# Which of the crystals that contain iron has the wanted transverse speed of sound

A transverse speed of sound of 2.384 km/s, within 0.020 km/s, is wanted from one of 9 crystals that contain iron. Calculations with SevenNet-0 in SevenNet test the candidates one after another.

The mean nearest-neighbour distance of every candidate is known from earlier calculations. The table lists them.

```
candidate,structure,mean nearest-neighbour distance (Å)
Fe3Co4Ni4Pt,Pmm2,2.4809
FePb3S4,Cmmm,2.7373
MnFe2Pt,P3m1,2.5353
Fe4Ni5Pt,P2/m,2.4741
Ga2FeCo,Pmc2_1,2.4911
Fe2NiPt,R-3m,2.5503
MnFeNiPt,P2/m,2.5584
ZnCrAlFe,P4mm,2.5179
Li4FeF7,F-43m,1.8764
```

Earlier results on crystals that contain iron show mean nearest-neighbour distance and transverse speed of sound moving in opposite directions in most cases. So a larger mean nearest-neighbour distance points to a lower transverse speed of sound.

First comes FePb3S4, with a result of 1.764 km/s. The value is too low. Next comes Li4FeF7, whose mean nearest-neighbour distance is smaller, at 1.8764 Å. It gives 2.382 km/s. The target was 2.384 km/s, and this crystal meets it. We stop after two runs.